This section looks for the share of Cl replaced by H at which KCl (rock salt) has a Poisson's ratio of 0.275. A deviation of 0.004 is allowed. The calculations use PBEsol in Quantum ESPRESSO. The calculations can only be done at 0, 25, 50, 75 and 100 %.

A first run is made at 75 %. It gives 0.236. The first result is too low. It is not yet clear which way to go. To find out, a run at 100 % follows. It gives 0.202. A straight line through the last two runs reaches the target at about 46 %. The nearest available setting is 50 %. It gives 0.253.

I drew a straight line through the last two results. It meets the target at about 28 %. The nearest setting is 25 %, which gives 0.265. Following a straight line through the last two points, the target lies near 4 %. The next run is therefore at 0 %. It gives 0.275. This value is close enough to 0.275. No further runs are needed.